Among 8 crystals with the rock-salt structure, we looked for one with a maximum zone-centre phonon frequency without LO shift of 178.2 cm⁻¹, within 10.0 cm⁻¹. The maximum zone-centre phonon frequency without LO shift was calculated with rev-vdW-DF2 in CP2K, candidate by candidate.

We started from earlier results. The table gives the bulk modulus for each candidate.

| candidate | bulk modulus (GPa) |
|---|---|
| BaTe | 30.45 |
| YAs | 79.37 |
| YP | 89.72 |
| YN | 166.59 |
| PbTe | 39.83 |
| ZrN | 257.56 |
| YSb | 62.82 |
| ZrC | 234.91 |

Among crystals with the rock-salt structure, a higher bulk modulus had mostly gone with a higher maximum zone-centre phonon frequency without LO shift in earlier results. We used this to choose.

The search began with PbTe, which gave 31.9 cm⁻¹.

The value fell short, so we moved to a higher bulk modulus. YAs, at 79.37 GPa, gave 183.4 cm⁻¹.

That was within the tolerance, so this crystal was the one sought. No more crystals were tried.